# Determination of the pressure at which B2AsN (P-4m2) attains a specified lattice parameter a

Calculations with GFN1-xTB in tblite 0.8.0 are used to establish the pressure that gives B2AsN (P-4m2) a lattice parameter a of 2.999 Å, to within 0.002 Å. Calculations are available only at the settings 0, 3, 6 and 9 GPa.

At 0 GPa, a value of 3.025 Å is obtained. So far the value is too high. It is known that pressure usually shortens the lattice parameters, and the search is therefore moved to 6 GPa, where 2.999 Å results. The target of 2.999 Å is thus reached within the tolerance, and the search ends here.